This entry records a search among 11 crystals that contain magnesium for a refractive index of 1.821, within 0.010. I run PBE+D3(BJ) in VASP for one candidate at a time. Below is the band gap of each candidate, taken from earlier calculations.

```
candidate,band gap (eV)
Mg3CdO4 (P-43m),2.099
MgCl2 (R-3m),5.587
MgCl2 (Pmma),4.362
MgB2Cl8 (P-3m1),3.521
MgCl2 (fluorite),3.406
Li2MgO2 (P-3m1),5.241
MgCdI2Br2 (Pmm2),2.261
Mg4I5Br3 (Cm),3.640
CaMgCl4 (P2/m),4.965
MgCdCl4 (P2/m),3.841
MgHgI4 (P-4m2),1.752
```

The choice is guided by earlier results for crystals that contain magnesium, where a larger band gap has mostly come with a lower refractive index.

I start with MgB2Cl8, which gives 1.691. That is too low, so I take a crystal with a smaller band gap: Mg3CdO4, with 2.099 eV. It gives 1.895. Going by a straight line through the last two results, the target lies near a band gap of 2.615 eV. The closest remaining candidate is MgCdI2Br2, at 2.261 eV, which gives 1.940. The rule of thumb fails for MgCdI2Br2: the result moved away from the target. Clearly the band gap is not all that matters. I keep searching. To bring the value down I go to a larger band gap: MgCl2 (fluorite) at 3.406 eV gives 1.825. This crystal meets the target within the tolerance, and I stopped after four runs.